The task is to find the pressure at which TiC (rock salt) has a volume per atom of 9.873 Å³. A result within 0.020 Å³ counts. We use revTPSS in VASP 6.6.1. Our choice is limited to 0, 3, 6 and 9 GPa. Any other setting is outside what we can compute.

First try: 0 GPa. This gives 10.092 Å³. So far the value is too high. Since pressure lowers the volume per atom, the search moves to 3 GPa. That run gives 9.979 Å³. Fit a straight line to the last two points. The target falls at roughly 5.8 GPa. So we run at 6 GPa, the nearest setting. We get 9.872 Å³. The result lies within the tolerance. The search is over after three runs.